Calculations with PBEsol, run in Quantum ESPRESSO 7.5, are used to locate the biaxial strain in the (001) plane at which the mean nearest-neighbour distance of Ti4VCN4 (Immm) comes to 2.0606 Å, with a tolerance of 0.0010 Å. Calculations are available at -1.5, -1, -0.5 and 0 % and at no other settings.

Starting at 0 % gives a value of 2.0880 Å. The value so far is too high. Since stretching a crystal usually moves its atoms apart, the next setting is -1 %, which gives 2.0706 Å. Drawing a straight line through the two latest points, one expects the target at roughly -1.57 %. At -1.5 %, the nearest setting available, the calculation gives 2.0601 Å. That is close enough to the target of 2.0606 Å, so no further run is needed.